B2AsN (P-4m2): setting the volume per atom by means of the strain along [001] under uniaxial stress

To determine the strain along [001] under uniaxial stress at which B2AsN (P-4m2) attains a volume per atom of 9.523 Å³, within 0.009 Å³, a series of PBEsol calculations was carried out in VASP. Calculations are available only at -1.6, -0.8, 0, +0.8 and +1.6 %, so the search is confined to these settings.

At +1.6 %, the initial run yields 9.543 Å³. It is known that stretching a crystal usually gives it more volume. As the result so far was too high, the search continued with +0.8 %, yielding 9.498 Å³. Between +0.8 % and +1.6 %, two adjacent settings among those available, the result passes through the target of 9.523 Å³ without either one falling within the tolerance. Of these, +1.6 % is closer, at 9.543 Å³, and linear interpolation suggests the target would be met at about +1.24 %.